Which of 10 crystals of three elements has a linear thermal expansion coefficient at 300 K of 21.1 ×10⁻⁶/K, within 0.7 ×10⁻⁶/K? We calculate the linear thermal expansion coefficient at 300 K one candidate at a time with PBEsol in Quantum ESPRESSO.

For each candidate, the shear modulus from earlier calculations is listed here.

```
candidate  structure  shear modulus (GPa)
ScAlN2          P3m1                62.42
CdGeN2           R3m                45.81
ScAlPd2      Heusler                43.21
Sc4SN3         Pm-3m               130.59
ZrTiN2        P4/mmm               173.19
SiGeO4        I4_1md               161.57
ZrTi2B6         R-3m               253.05
BaBrF         P4/nmm                18.91
Sr3CaO4        Pm-3m                63.18
RbTlO2          R-3m                29.60
```

We choose candidates with one rule in mind: in earlier results for crystals of three elements, those with a higher shear modulus mostly had a smaller linear thermal expansion coefficient at 300 K.

The calculation for ZrTiN2, our first candidate, gives a linear thermal expansion coefficient at 300 K of 6.9 ×10⁻⁶/K. Because the result is too low, BaBrF is calculated next. Its shear modulus of 18.91 GPa is lower, and it yields 22.5 ×10⁻⁶/K. A straight line through the last two results puts the target at a shear modulus of about 32.76 GPa. Of the remaining candidates, RbTlO2 comes closest, with 29.60 GPa, and gives 15.5 ×10⁻⁶/K. The search comes up empty this time. Every result so far, together with the rule we followed, points to a shear modulus between 18.91 GPa and 29.60 GPa for the wanted crystal. Yet no untried candidate has a value in that window. BaBrF came closest, with 22.5 ×10⁻⁶/K.